We look among 10 films that contain caesium for one whose ionisation energy equals 3.8 eV to within 0.1 eV. Each candidate in turn receives an r2SCAN calculation in the unnamed code. The starting point is the band gap of each candidate, which earlier calculations supply as follows.

| candidate | crystal structure | film | band gap (eV) |
|---|---|---|---|
| Cs2O(11-20) | R-3m | 8.2 Å | 1.05 |
| Cs2YAgF6(110) | Fm-3m | 10.0 Å | 3.09 |
| CsCrS2(11-20) | R-3m | 7.3 Å | 0.60 |
| Cs4TlCl5(110) | I4 | 22.7 Å | 4.59 |
| Cs4CdAsP(11-20) | R3m | 15.5 Å | 0.70 |
| CsCd4P3(11-20) | R-3m | 10.9 Å | 0.50 |
| Cs2TeCl6(111) | Fm-3m | 6.0 Å | 3.04 |
| CsIBr2(11-20) | R-3m | 12.8 Å | 2.14 |
| CsCSN(100) | Pnma | 8.2 Å | 4.76 |
| CsCd4As3(11-20) | R-3m | 4.5 Å | 1.41 |

Among films that contain caesium, a larger band gap mostly goes with a higher ionisation energy, as earlier results show. The search uses this relation to choose its candidates.

We take CsCrS2(11-20) first and obtain an ionisation energy of 3.1 eV. We are below the target and move to Cs2O(11-20), whose band gap of 1.05 eV is larger. This gives 2.0 eV. Here Cs2O(11-20) departs from the expected trend and moves away from the target, so more than the band gap matters. The search continues. We are below the target and move to Cs2TeCl6(111), whose band gap of 3.04 eV is larger. This gives 6.2 eV. A linear estimate from the last two results places the target near a band gap of 1.90 eV. We take CsIBr2(11-20), the closest of those left at 2.14 eV, and obtain 6.1 eV. This result is too high, so we turn to a crystal with a smaller band gap: CsCd4As3(11-20), whose band gap is 1.41 eV. It gives 3.8 eV. The crystal therefore satisfies the condition, and the search stops here.